Finding the share of Bi replaced by As that gives BaMg2Bi2 (P-3m1) its target density

The question for BaMg2Bi2 (P-3m1) is at which share of Bi replaced by As its density reaches 4.256 g/cm³, within 0.090 g/cm³. We are answering it with PBEsol calculations in ABINIT. Runs are only possible at 0, 25, 50, 75 and 100 %.

The first run, at 0 %, gives 5.988 g/cm³. A value that is too high from the very end of the range narrows things down to one side. Our next run therefore used 50 %, and it returned 5.231 g/cm³.

Right direction, not far enough yet. Going on to 100 %, we get 4.209 g/cm³. With that inside the tolerance, we can stop. The search used three runs altogether.